At which biaxial strain in the (0001) plane does SiGe (wurtzite) have a volume per atom of 22.545 Å³? A deviation of up to 0.080 Å³ is accepted. The search uses PET-OMat-S calculations run in UPET. No runs can be made at settings other than 0, +1, +2 and +3 %.

A first run at 0 % gives 21.948 Å³. The last result was too low. It follows from physics that stretching a crystal usually gives it more volume. The search accordingly proceeds to +1 %. The run gives 22.326 Å³. Drawing a straight line through the last two runs puts the target at about +1.6 %. The run is made at +2 %, as close as possible. It gives 22.706 Å³. Between +1 % and +2 % there is no further setting. Their results enclose the target of 22.545 Å³. Each result is outside the tolerance. The nearest is +2 %. It gives 22.706 Å³. The target would be reached at about +1.6 % on a straight line.